At which pressure does the density of Fe7Co4Ni3 (P4/mmm) reach 8.539 g/cm³, to within 0.030 g/cm³? Calculations with MEAM in LAMMPS 22 Jul 2025 answer the question. The available runs cover 0, 4, 8 and 16 GPa and nothing in between.

The search opens at 0 GPa, where the result is 8.223 g/cm³.

It is known that pressure raises the density. With the current value too low, the search moves to 8 GPa and obtains 8.532 g/cm³.

This result falls inside the tolerance, and the search stops here.